There are 14 crystals that contain aluminium to choose from. We look for one with a maximum zone-centre phonon frequency without LO shift of 317 cm⁻¹, within 20 cm⁻¹, calculating one candidate at a time with PBEsol in VASP. For each candidate, the volume per atom is already known from previous calculations. The table below shows these values.

```json
[
  {"candidate": "Ta2AlRu (I4/mmm)", "volume per atom (Å³)": 15.77},
  {"candidate": "ScAlIn2N4 (Pm)", "volume per atom (Å³)": 13.82},
  {"candidate": "YScAl2O6 (P4/mmm)", "volume per atom (Å³)": 9.68},
  {"candidate": "ScAl3C3 (P6_3/mmc)", "volume per atom (Å³)": 11.52},
  {"candidate": "LaAlPb (I4_1md)", "volume per atom (Å³)": 27.19},
  {"candidate": "Al4Bi2SbP (Pmm2)", "volume per atom (Å³)": 27.97},
  {"candidate": "Al4GaSb5 (I-4)", "volume per atom (Å³)": 29.19},
  {"candidate": "Al4CoIr (P4/mmm)", "volume per atom (Å³)": 15.75},
  {"candidate": "Al2CuAu (P-3m1)", "volume per atom (Å³)": 16.47},
  {"candidate": "NbAlO4 (I-4m2)", "volume per atom (Å³)": 11.41},
  {"candidate": "Sc2AlInN4 (R3m)", "volume per atom (Å³)": 10.83},
  {"candidate": "LaYAl2O6 (Fm-3m)", "volume per atom (Å³)": 10.35},
  {"candidate": "AlGaAg2S4 (I-42m)", "volume per atom (Å³)": 20.77},
  {"candidate": "Al5Sb2P3 (I-4m2)", "volume per atom (Å³)": 23.68}
]
```

Among crystals that contain aluminium, a larger volume per atom has in earlier results mostly gone together with a lower maximum zone-centre phonon frequency without LO shift. The search draws on this tendency. The first candidate is Al5Sb2P3. Its maximum zone-centre phonon frequency without LO shift comes out as 425 cm⁻¹. The result exceeds the target. We therefore turn to LaAlPb, whose volume per atom of 27.19 Å³ is larger. Its value is 315 cm⁻¹. This value is close enough to the target of 317 cm⁻¹. The search among the crystals ends here.